We want to find the pressure at which Mn3CoSi4 (R3) has a volume per atom of 11.197 Å³, give or take 0.020 Å³. To do so, we run calculations with PBE in VASP 6.6.1. It helps to keep in mind that the calculations cover just 0, 2, 4 and 8 GPa, and nothing beyond these settings.

At 4 GPa, the starting point, the result is 11.109 Å³.

With the current result too low, physics offers a clear hint: pressure lowers the volume per atom. Following that hint, the search moves to 2 GPa, which gives 11.211 Å³. The target of 11.197 Å³ has now been reached closely enough, and the search finishes after two runs.